Question: which of the 14 crystals of space group Immm has a formation energy of -2.76 eV/atom, within 0.08 eV/atom? I calculate the formation energy with LDA in CP2K 2026.2, one candidate at a time. I already have the mean atomic mass for each of them:

```
candidate	mean atomic mass (u)
CoNi2Si6	38.3
YSc2N3	36.8
Mg5Cd2Se7	64.2
SiGeSn6O16	44.5
Mg5Zn2Se7	57.5
CsKAg2O2	70.0
Sn3Se2S	91.0
Pb3Se2S	135.3
ZrTiGe2O8	34.4
Ge3Se2S	68.0
SnPb2TeS2	120.8
AlGa2N3	34.7
InSb	118.3
Sc2InN3	41.1
```

For crystals of space group Immm, earlier results suggest that the formation energy is mostly higher where the mean atomic mass is higher. I pick candidates on that basis.

First candidate: SnPb2TeS2. Its formation energy comes out as -0.45 eV/atom.

Too high. I switch to a lower mean atomic mass, choosing ZrTiGe2O8 at 34.4 u: -2.72 eV/atom.

This is the crystal I was looking for, and the search ends after two runs.